Among 8 crystals of 5 elements, the task is to identify a crystal whose band gap equals 1.47 eV within 0.07 eV. Each candidate in turn is calculated with r2SCAN in GPAW. Before these calculations, the structures were relaxed with a different method, r2SCAN+D3(BJ). The known values of the mean atomic mass for the candidates are collected in the following table.

| candidate | mean atomic mass (u) |
|---|---|
| Al5Ga3Te3Se3S2 (Pm) | 64.24 |
| HfTiTeSe2S (P3m1) | 90.66 |
| Ge2Sn2TeSe4S3 (P3m1) | 76.86 |
| CuGeH12N2O6 (P-1) | 12.38 |
| CuPbH12N2O6 (P-1) | 18.49 |
| CuSnH12N2O6 (P-1) | 14.47 |
| TaNbW2Se4S4 (Pm) | 90.47 |
| CuSiH12N2O6 (P-1) | 10.35 |

For crystals of 5 elements, it is known from earlier results that the mean atomic mass and the band gap mostly move in opposite directions: those with a higher mean atomic mass tend to have a smaller band gap. This served as a guide in choosing. The first calculation is made for Ge2Sn2TeSe4S3 and gives 0.00 eV. The value falls short of the target, and the search therefore moves to a lower mean atomic mass. For CuGeH12N2O6, with a mean atomic mass of 12.38 u, the result is 1.63 eV. A straight line through the last two results puts the target at a mean atomic mass of about 18.71 u. Of the remaining candidates, CuPbH12N2O6 comes nearest, with 18.49 u, and it gives 1.51 eV. Since this lies within the tolerance, the crystal in question is the one sought, and the search stops after three runs.